The search covers 8 crystals of two elements, with a target density of 7.9 g/cm³ and a tolerance of 0.2 g/cm³. The density of one candidate at a time is calculated with optB88-vdW in CP2K 2026.2.

For every candidate, the mean atomic mass is known in advance, as listed here.

| candidate | structure | mean atomic mass (u) |
|---|---|---|
| InF3 | R-3c | 43 |
| NbZn3 | Cu3Au type | 72 |
| Hf5Se4 | I4/m | 134 |
| PtSe2 | CdI2 type | 118 |
| Si3Sn2 | Imm2 | 64 |
| AuPt | P4/mmm | 196 |
| GaP | NiAs type | 50 |
| NaPb | R-3m | 115 |

In earlier results for crystals of two elements, the density is mostly higher when the mean atomic mass is higher. This relation is used to select the next candidate.

First, AuPt is calculated. Its density is 19.3 g/cm³. The result is too high. The next candidate, NbZn3, has a lower mean atomic mass (72 u) and gives 7.8 g/cm³. This matches the target within the tolerance, so this crystal is the one sought.